## A target net spin moment per atom among crystals of space group Immm

I searched 8 crystals of space group Immm for a net spin moment per atom of 2.0 μB, allowing 0.1 μB either way, calculating one candidate at a time with r2SCAN+rVV10 in the unnamed plane-wave code.

From earlier calculations I already have the mean nearest-neighbour distance of every candidate. They are listed here:

```
candidate	mean nearest-neighbour distance (Å)
AlIn2Fe3Co6	2.4659
Sr2FeO3	2.1565
Al2InFe3Co6	2.4314
Fe2CoPt	2.4718
BaSrCu6O8	2.0144
Mg2NiO3	2.0838
Ir3WO8	1.9575
HfVSn2O8	1.9886
```

Among crystals of space group Immm, the earlier calculations mostly pair a larger mean nearest-neighbour distance with a larger net spin moment per atom. I applied this rule only to crystals of space group Immm when choosing the next candidate. I calculated Sr2FeO3 first. The result was 0.7 μB. The value lies below the target, so I went on to Fe2CoPt, whose mean nearest-neighbour distance is larger (2.4718 Å). It gave 2.1 μB. With this result within the tolerance, the search is over after two runs, and this is the crystal I was after.